At which pressure does the minimum direct gap of Al2Ga2SbAs3 (Fmm2) reach 0.87 eV, within 0.01 eV? We answer this with calculations using PBE in GPAW with local orbitals. The structures used here were relaxed beforehand with PBEsol, another method. Runs are available at 0, 1, 2, 3 and 4 GPa and at no other settings.

The first run, at 0 GPa, gives 0.76 eV. The value from the first run, made at the end of the range, is too low. The remaining settings all lie on one side, so 2 GPa comes next. It yields 0.87 eV. That result is close enough to 0.87 eV, and we can stop.